The question to be answered is at which biaxial strain in the (100) plane the strain normal to the plane of GaAlN2 (Pm) reaches 0.4 %, within 0.1 %. It is answered by calculations with PET-OMat-S+D3(BJ) in UPET 0.3.1. The settings at which a calculation may be performed are restricted to -1.5, -0.75, +0.75 and +1.5 %.

A starting value of -0.7 % is obtained at +1.5 %. The next setting is fixed by the observation that a crystal that is stretched in a plane usually gets thinner across it. As the present value is too low, the run is made at -0.75 %. It gives 0.4 %. This is within the tolerance, and the search is ended.